**Finding a target maximum gap near the Fermi level among antimony-doped crystals**

Among 10 antimony-doped crystals, we look for one with a maximum gap near the Fermi level of 0.377 eV, within 0.050 eV. We calculate candidates one by one with r2SCAN in VASP. From earlier calculations, each candidate has the following distance to the site's neighbours:

```
candidate     crystal structure                      defect  mean distance to neighbours (Å)
CdSe                zinc blende  Sb-doped, cell of 32 atoms                            2.806
MgZnO2                       Pm  Sb-doped, cell of 24 atoms                            2.256
CdTe                zinc blende  Sb-doped, cell of 32 atoms                            3.048
Pb2SeS                   P4/nmm  Sb-doped, cell of 32 atoms                            3.103
Mg4Si2GeSnN8                 P1  Sb-doped, cell of 32 atoms                            2.085
Si7Ge                     I-42m  Sb-doped, cell of 32 atoms                            2.567
Si5Ge3                       Pm  Sb-doped, cell of 32 atoms                            2.595
Mg2Si              antifluorite  Sb-doped, cell of 48 atoms                            2.904
MgSiN2                    I-42d  Sb-doped, cell of 40 atoms                            2.337
CaCd2P2                   P-3m1  Sb-doped, cell of 30 atoms                            2.944
```

Among antimony-doped crystals, a larger distance to the site's neighbours mostly goes with a smaller maximum gap near the Fermi level, according to earlier results. This guides our next pick.

For Sb-doped CaCd2P2, our first candidate, the maximum gap near the Fermi level is 1.030 eV.

Since the value lies above the target, we move to a larger distance to the site's neighbours and take Sb-doped Pb2SeS, at 3.103 Å. It yields 0.343 eV.

This crystal meets the requirement, and we end the search.